At what share of Nb replaced by Ba does the lattice parameter a of Nb (bcc) reach 3.31 Å, to within 0.01 Å? We answer this with calculations using PBEsol in the unnamed code. The settings at which a run can be made are 0, 3.12, 6.25 and 12.5 %, and none besides.

At 0 % the calculation gives 3.27 Å. With the first run made at a limit of the range and its value too low, settings on only one side are left for consideration. 3.12 % is selected next. The result is 3.29 Å. Drawing a straight line through the two most recent results, we expect the target near 6.2 %. We therefore run at 6.25 %, the closest setting to hand, and obtain 3.31 Å. This lies within the tolerance, so we are finished after three runs.